**Tuning the effective hole mass of NaBr (rock salt) through the pressure**

The question here is at which pressure the effective hole mass of NaBr (rock salt) reaches 0.860 mₑ, within 0.009 mₑ, and we answer it with r2SCAN calculations in VASP. We're limited here, because the only settings available for a run are 0, 1.5, 3 and 6 GPa.

Beginning at 0 GPa, the result is 1.040 mₑ.

The first run lay at the limit of the available settings, and its value is too high. Of the settings left, 3 GPa is taken next. The result is 0.928 mₑ.

The linear estimate from the last two runs is about 4.8 GPa. We take 6 GPa, as close as we can get, which gives 0.864 mₑ.

That is within the tolerance of the target, so the search stops here.